### Finding among crystals of two elements a crystal with a target formation energy

We searched among 14 crystals of two elements for one with a formation energy of −3.0780 eV/atom, within 0.1000 eV/atom, calculating the formation energy of one candidate at a time with PBE in CP2K 2026.2. Earlier calculations had given the mean nearest-neighbour distance for every candidate. These values are collected in the following table.

| candidate | mean nearest-neighbour distance (Å) |
|---|---|
| MoSb2 (Pnnm) | 2.745 |
| LaN (rock salt) | 2.665 |
| TiO2 (Pbca) | 1.885 |
| SnO2 (P3_221) | 1.976 |
| SnC (wurtzite) | 2.213 |
| RuO2 (rutile) | 1.962 |
| PtRu5 (P-6m2) | 2.645 |
| RuMo (CsCl type) | 2.702 |
| HfPd2 (I4/mmm) | 2.805 |
| RuW (Fd-3m) | 2.773 |
| GeSn (I-4m2) | 2.888 |
| CrSb2 (Pnn2) | 2.746 |
| AlRe2 (I4/mmm) | 2.641 |
| HfO2 (Pbca) | 2.086 |

Earlier data on crystals of two elements showed a larger mean nearest-neighbour distance mostly paired with a higher formation energy. The next candidate was chosen with this in mind.

We began with RuW and obtained 0.1398 eV/atom. Since the last result was too high, a candidate with a smaller mean nearest-neighbour distance was taken. For TiO2 (1.885 Å), −3.0227 eV/atom was obtained. The result was within the tolerance of the target, which identified this crystal as the one sought.